Which of the crystals of space group Cm that contain oxygen has the mean nearest-neighbour distance we want

I used PBE in VASP to find which of 11 crystals of space group Cm that contain oxygen reaches a mean nearest-neighbour distance of 2.00 Å. The tolerance was 0.01 Å, and each run covered one candidate. This table lists the known mean atomic mass of every candidate.

| candidate | mean atomic mass (u) |
|---|---|
| ZnGeO3 | 37.2 |
| MgZn3Cd2O6 | 45.1 |
| Sc2SiSnO7 | 31.7 |
| Al3InO6 | 29.2 |
| MgCdO2 | 42.2 |
| ZrGe3O8 | 36.4 |
| GaIn3O6 | 51.0 |
| Hf4SN4O | 81.8 |
| ZnGeSn2O4 | 54.9 |
| ScFeBi2O6 | 61.5 |
| Ti2SnPb3O9 | 65.3 |

I went by a trend seen in earlier results for crystals of space group Cm that contain oxygen. Those with a higher mean atomic mass mostly have a larger mean nearest-neighbour distance.

The first candidate is Sc2SiSnO7. Its mean nearest-neighbour distance comes out as 1.84 Å.

The value is too low. Next came ScFeBi2O6, with a higher mean atomic mass of 61.5 u. That gives 2.00 Å.

So this is the crystal that meets 2.00 Å.